Target: a transverse strain of 0.466 % for CoPd2PtSi4 (Pm), within 0.080 %. The setting varied is strain along [010] under uniaxial stress, and each run is carried out with PBEsol in VASP. The permitted settings are fixed at -2, -1, +1 and +2 %, and no other values can be requested.

Starting at +2 % gives a value of -0.795 %. Because a crystal that is stretched in one direction usually shrinks across it and the current value is too low, the workflow selects -1 % as the next setting. It returns 0.413 %. With this value inside the tolerance, the workflow finishes.